## Choice of biaxial strain in the (001) plane for a required density in GaInP2 (P-4m2)

Task: find the biaxial strain in the (001) plane at which the density of GaInP2 (P-4m2) reaches 4.27 g/cm³, within 0.01 g/cm³. Calculations use PET-OMat-S in UPET. Results can be obtained only for -1.5, 0, +1.5 and +3 %.

Start at 0 %. Result: 4.34 g/cm³.

The value so far is too high. Since stretching a crystal usually lowers its density, the next setting is +1.5 %. It gives 4.28 g/cm³.

That meets the target of 4.27 g/cm³ within the tolerance. No further runs are needed.